Search among crystals that contain silicon for a target band gap

Which of 10 crystals that contain silicon has a band gap of 0.703 eV, within 0.100 eV? Candidates are calculated one after another with GLLB-SC in GPAW 26.7.0. All structures had been relaxed with PBE before the values were calculated.

Known values of the mean atomic mass for all candidates are as follows.

```
candidate          mean atomic mass (u)
Si7PbC8 (P3m1)                    31.24
OsSi (P2_13)                     109.16
HfSi2N4 (Cc)                      41.53
Si5Ge3 (P-43m)                    44.79
Si5SnC6 (P31m)                    27.60
SiO2 (I-42d)                      20.03
Si7GeSn2 (Cm)                     50.66
Si2Ge3Sn (Pmn2_1)                 65.46
SiSnC2 (P6_3mc)                   42.70
TiSi3O8 (Immm)                    21.68
```

The choice is guided by a trend seen in earlier results for crystals that contain silicon: as the mean atomic mass rises, the band gap mostly falls.

SiSnC2 is calculated first, giving 2.096 eV.

The result is too high. Si7GeSn2, whose mean atomic mass is higher at 50.66 u, follows and gives 0.617 eV.

The crystal sought is thus identified after two runs.